Screening crystals that contain lanthanum for a target elastic constant C33

Problem: which of 10 crystals that contain lanthanum has an elastic constant C33 of 74 GPa, to within 5 GPa? We calculate the elastic constant C33 with PBEsol in the unnamed plane-wave code, one candidate at a time.

Before starting, it helps to collect what earlier calculations tell us about the formation energy of each candidate:

| candidate | structure | formation energy (eV/atom) |
|---|---|---|
| LiLaIn6 | P4/mmm | -0.32 |
| La6InAg | P-6m2 | -0.17 |
| LaGa3Rh | I4mm | -0.71 |
| La2CuAg | P4/mmm | -0.15 |
| LiLaGe | P6_3mc | -0.67 |
| Na2La2Si3O10 | I4/mmm | -2.82 |
| La2SbTe3 | P4/nmm | -1.36 |
| LaGa3Pt | I4mm | -0.85 |
| LaCe2O3 | P-3m1 | -2.94 |
| KLaHfO4 | P4/nmm | -3.13 |

Among crystals that contain lanthanum, a higher formation energy has so far mostly gone with a lower elastic constant C33. This guides the choice of the next candidate.

The first candidate is LaCe2O3, and its elastic constant C33 comes out as 236 GPa. The value exceeds the target, so La2CuAg, with a higher formation energy of -0.15 eV/atom, comes next and gives 62 GPa. A linear estimate from the last two points suggests a formation energy near -0.34 eV/atom. The closest remaining candidate is LiLaIn6, at -0.32 eV/atom, which gives 71 GPa. This crystal matches the target of 74 GPa, and the search ends after three runs.